**Which of the crystals that contain aluminium has the wanted maximum zone-centre phonon frequency without LO shift**

The aim is to find, among 17 crystals that contain aluminium, one with a maximum zone-centre phonon frequency without LO shift of 289 cm⁻¹ (tolerance 20 cm⁻¹). Each candidate is calculated in turn with MACE-MPA-0 in MACE.

For guidance, the known mean atomic mass of every candidate is listed below.

\begin{tabular}{lrr}
\hline
candidate & structure & mean atomic mass (u) \\
\hline
TiNbAl2Co8 & R3m & 55.5 \\
TiTaAl2 & C2/m & 70.7 \\
Al2In2S3O3 & R3 & 42.8 \\
Ti4AlInN2 & P-6m2 & 45.2 \\
ScAl2InO6 & R3 & 31.0 \\
CaAlSi & P-6m2 & 31.7 \\
TaAlRu2 & P4/mmm & 102.5 \\
AlAuS2 & R-3m & 72.0 \\
Al2Ir & I4/mmm & 82.1 \\
BaZrAl4Au4 & P4mm & 112.4 \\
LaY2Al3O9 & Cm & 36.1 \\
Al4SbAs2P & Pmm2 & 51.3 \\
AlCuRe2 & Pmmm & 115.7 \\
NbAlRu2 & Heusler & 80.5 \\
Al2GaIn4As7 & R3m & 79.1 \\
LuScAl2O6 & Fm-3m & 37.0 \\
Sr3Al2O6 & I4/mmm & 37.5 \\
\hline
\end{tabular}

Among crystals that contain aluminium, a higher mean atomic mass has mostly gone with a lower maximum zone-centre phonon frequency without LO shift in earlier results, so the search uses that.

1. First candidate: LuScAl2O6, with a maximum zone-centre phonon frequency without LO shift of 913 cm⁻¹.
2. Too high, so next a crystal with a higher mean atomic mass: BaZrAl4Au4 (112.4 u), which gives 371 cm⁻¹.
3. Since the value is too high, a higher mean atomic mass is needed. AlCuRe2, with 115.7 u, gives 303 cm⁻¹.

That is close enough to 289 cm⁻¹ to be within the tolerance, so this crystal is the one sought.